Finding a crystal of the right Fermi velocity among crystals of the NiAs type

The task is to find which of 10 crystals of the NiAs type has a Fermi velocity of 4.9 ×10⁵ m/s, within 0.2 ×10⁵ m/s. The Fermi velocity is calculated for one candidate at a time, with MS2 in VASP 6.6.1. The geometries were taken from an earlier relaxation with PBE, a method different from the one used here.

The mean atomic mass is already known for every candidate and is listed below:

```
candidate  mean atomic mass (u)
VP                         41.0
CdTe                      120.0
VS                         41.5
MnS                        43.5
MnTe                       91.3
PtGe                      133.9
MnSe                       67.0
AuSn                      157.8
VSe                        65.0
TiS                        40.0
```

Earlier results for crystals of the NiAs type show that those with a higher mean atomic mass mostly have a higher Fermi velocity, and we use this to guide the choice of the next candidate.

MnSe is calculated first, and its Fermi velocity is 3.4 ×10⁵ m/s. That is too low, so the next candidate should have a higher mean atomic mass: MnTe, with 91.3 u, which gives 5.0 ×10⁵ m/s. The search is thus finished after two runs, since this crystal is the one we set out to find.